The question is at which biaxial strain in the (0001) plane the minimum direct gap of GaInP2 (P3m1) reaches 0.490 eV, within 0.010 eV. Calculations with PW91 in SIESTA answer it. Calculations can be performed at -1.6, -0.8, 0, +0.8 and +1.6 % and at no other setting.

At −0.8 %, the first run gives 0.447 eV.

This value is too low. One run does not show which way to go. A second run is therefore made at +0.8 %. It gives 0.343 eV.

Drawing a straight line through the last two runs puts the target at about −1.46 %. The run is made at −1.6 %, as close as possible. It gives 0.489 eV.

The tolerance is met. The search concludes with three runs in total.